In this part we want to find the biaxial strain in the (100) plane at which the volume per atom of TaVSi4 (P2) reaches 12.974 Å³, within 0.030 Å³. To answer this we ran calculations with LDA in the unnamed code. The runs were limited to -1, 0, +1 and +2 %, so no other settings were available to us.

The run at +1 % comes out at 13.400 Å³.

Our current value is too high. From physics we expect that stretching a crystal usually gives it more volume. Following that, we chose −1 %, and it gave 12.984 Å³. We stopped here, since this result is within the tolerance. In total the search took two runs.